### Worked solution: matching the lattice parameter a of Ge2Sn2SeS7 (P3m1) by choice of pressure

Problem: at which pressure does the lattice parameter a of Ge2Sn2SeS7 (P3m1) reach 3.560 Å, within 0.004 Å? I answer this with PBE+D3(BJ) calculations in VASP. For the calculations, I am limited to 0, 2, 4 and 8 GPa.

Starting at 2 GPa, I get 3.539 Å.

0 GPa is the next setting I try, because the value is too low and pressure usually shortens the lattice parameters. It yields 3.562 Å.

This satisfies the tolerance, so no further run is needed.

I estimate by interpolation between the runs that exactly 3.560 Å corresponds to about 0.17 GPa.